We look among 12 crystals that contain potassium for a band gap of 5.3 eV within 0.2 eV, calculating one candidate after another with HSE06@PBE in GPAW. All structures had been relaxed with PBEsol first.

The mean atomic mass, already known, is listed for each candidate:

| candidate | mean atomic mass (u) |
|---|---|
| KZn2BCl2O3 (R32) | 33.3 |
| KRhO2 (R-3m) | 43.5 |
| K2Hg3Ge2S8 (C2) | 72.1 |
| RbKAlAgF6 (F-43m) | 37.3 |
| KAu3Se2 (P-3m1) | 131.3 |
| KNaTe (Pnma) | 63.2 |
| Rb2KNbO8 (I-42m) | 35.9 |
| K4HBr3 (Pm-3m) | 49.6 |
| K2AlF5 (P4/mmm) | 25.0 |
| K4PdPt (R-3m) | 76.3 |
| K2CaH4 (I4/mmm) | 17.5 |
| K4SnO4 (P-43m) | 37.7 |

In earlier results for crystals that contain potassium, mean atomic masses and band gaps mostly move in opposite directions, a higher mean atomic mass going with a smaller band gap. This guides the choice.

For K4HBr3, tried first, the band gap comes out at 4.4 eV.

Too low. Next is Rb2KNbO8, whose mean atomic mass is lower (35.9 u). Result: 5.2 eV.

So this crystal is the one sought.